Which of the crystals of space group Cmmm that contain oxygen has the wanted minimum direct gap

12 crystals of space group Cmmm that contain oxygen. Looking for a minimum direct gap of 0.8 eV (within 0.1 eV). One calculation per candidate, PBEsol in GPAW 26.7.0.

The table lists the formation energy for each candidate. These values come from earlier calculations.

```
candidate   formation energy (eV/atom)
SiSn2CO8                       -1.3955
TiPbO4                         -1.9596
ScNbO4                         -3.1158
LaNbO4                         -2.9455
Zr2HfPb3O9                     -2.5057
Mg3ZnO4                        -2.4202
K3TaNb2O9                      -2.6478
SiTeO4                         -1.5884
TiSnS2O2                       -1.4101
GeTeO4                         -1.2140
YNbO4                          -3.1075
ZrSiO4                         -2.9261
```

For crystals of space group Cmmm that contain oxygen, a higher formation energy mostly goes with a smaller minimum direct gap. That is from earlier results. We use it to pick the next candidate.

First candidate: ZrSiO4. Minimum direct gap: 1.4 eV. Too high. Next comes Zr2HfPb3O9, whose formation energy is higher at -2.5057 eV/atom. Its result is 2.3 eV. Zr2HfPb3O9 breaks the trend. Cannot rely on formation energy alone. Search goes on. Over target, so higher formation energy next. Candidate SiSn2CO8, formation energy -1.3955 eV/atom. Result: 0.3 eV. Linear estimate: formation energy near -1.6730 eV/atom. Nearest remaining candidate is SiTeO4, at -1.5884 eV/atom. Got 0.8 eV. So this crystal meets the target of 0.8 eV. Search finished after four runs.